Which of 12 crystals of space group P4/mmm has a density of 3.3 g/cm³, within 0.2 g/cm³? The density is calculated with PBE in VASP, one candidate at a time.

Already available for every candidate is its mean atomic mass:

```
candidate  mean atomic mass (u)
InP                       72.90
PrBiC                    120.63
ZrPbO4                    60.40
LiHgS                     79.86
CaAl4O                    27.33
Ti3Ta5                   131.04
ScSb2N3                   55.08
CdSn5O                   103.14
Mg3Te2O                   57.35
ZnTlO2                    75.44
Zn3As                     67.77
TeF3                      46.15
```

Earlier results for crystals of space group P4/mmm show that those with a higher mean atomic mass mostly have a higher density. This guides the choice of candidates.

We start with PrBiC and obtain 7.0 g/cm³. Above the target. Next is LiHgS, whose mean atomic mass is lower at 79.86 u, with a result of 5.8 g/cm³. The result is above the target. We move to a lower mean atomic mass and take ScSb2N3 (55.08 u), which gives 5.5 g/cm³. The value exceeds the target, so the next candidate has a lower mean atomic mass. CaAl4O, at 27.33 u, gives 2.3 g/cm³. A straight line through the last two results gives a target mean atomic mass of about 36.00 u. TeF3, at 46.15 u, is the closest one left and yields 3.4 g/cm³. This is the crystal that was looked for. Total: five runs.